Locating a desired density among crystals that contain oxygen

To find which of 12 crystals that contain oxygen has a density of 8.13 g/cm³ within 0.20 g/cm³, I calculated the candidates one by one using UPET at the PET-OMat-S+D3(BJ) level. The candidates and their known mean atomic masses are as follows.

```
candidate            mean atomic mass (u)
Rb2Al2Sb2O7 (P-3m1)                    45
Hf3SnO8 (P-43m)                        65
Mg2As2O7 (C2/m)                        28
Zr3HfO8 (C2/m)                         48
ZnSnO2 (Pm)                            54
ZrHf3O8 (C2/m)                         63
InAgO2 (R-3m)                          64
Ta2NbPO10 (Pmm2)                       46
LiVPO5 (Pnma)                          21
GeSn3O8 (C2/m)                         46
Li3PO4 (Pnma)                          14
CaH2CClO3 (C2/m)                       17
```

In earlier results for crystals that contain oxygen, those with a higher mean atomic mass mostly had a higher density. I relied on this when choosing the next candidate. A first calculation for ZnSnO2 gave 6.03 g/cm³. This is too low, so I turned to a crystal with a higher mean atomic mass: Hf3SnO8, whose mean atomic mass is 65 u. It gave 9.79 g/cm³. A straight line through the last two results put the target at a mean atomic mass of about 60 u. Of the remaining candidates, ZrHf3O8 came nearest (63 u) and gave 8.27 g/cm³. This crystal is the one that was sought, and the search ended after three runs.